Target: a volume per atom of 13.432 Å³ for Na2FeO3 (Cmc2_1), with a tolerance of 0.007 Å³. The setting to vary is the biaxial strain in the (001) plane, and the calculations use LDA+U in SIESTA. We can only run the calculations at -0.5, 0, +0.5 and +1 %.

We start at 0 % and get 13.325 Å³. So far the result is too low. We know that stretching a crystal usually gives it more volume, so the next run uses +1 %. It gives 13.428 Å³. The result matches the target within the tolerance, so we stop here.